**Screening lanthanum-doped crystals for a crystal with a given change in volume per atom**

Target: a change in volume per atom of 0.72 %, with a tolerance of 0.09 %. Candidates: 11 lanthanum-doped crystals. Each is calculated in turn with r2SCAN in the unnamed code.

For each candidate, the distance to the site's neighbours from earlier calculations is listed here.

| candidate | crystal structure | defect | mean distance to neighbours (Å) |
|---|---|---|---|
| CaNbPd6 | P4/mmm | La-doped, cell of 32 atoms | 2.9351 |
| Th3Y | Cu3Au type | La-doped, cell of 32 atoms | 3.6177 |
| Ba2Nb5O9 | P4/mmm | La-doped, cell of 32 atoms | 2.8568 |
| Y | fcc | La-doped, cell of 27 atoms | 3.6310 |
| YScInN3 | P3m1 | La-doped, cell of 36 atoms | 2.4686 |
| SrCu2O3 | Pmmn | La-doped, cell of 48 atoms | 2.5588 |
| BaGa6Ir | P4/mmm | La-doped, cell of 32 atoms | 3.4099 |
| YB4 | P4/mbm | La-doped, cell of 40 atoms | 2.8545 |
| Th5Bi3 | P6_3/mcm | La-doped, cell of 32 atoms | 3.3542 |
| CaCu2O3 | Pmmn | La-doped, cell of 48 atoms | 2.4517 |
| YP | rock salt | La-doped, cell of 32 atoms | 2.9151 |

Earlier results for lanthanum-doped crystals show that those with a larger distance to the site's neighbours mostly have a smaller change in volume per atom. We use this to guide the choice.

1. Candidate one: La-doped YP. Result: 1.40 %.
2. That result is too high, so a crystal with a larger distance to the site's neighbours comes next: La-doped Th5Bi3, whose distance to the site's neighbours is 3.3542 Å. It gives −0.08 %.
3. Because the result is too low, La-doped CaNbPd6 is calculated next. Its distance to the site's neighbours of 2.9351 Å is smaller, and it yields 1.06 %.

The search ends here without a match. Going by the results so far and the rule that guided the search, the crystal we want should have a distance to the site's neighbours between 2.9351 Å and 3.3542 Å, but none of the untried candidates falls in that range. The closest result came from La-doped CaNbPd6, at 1.06 %.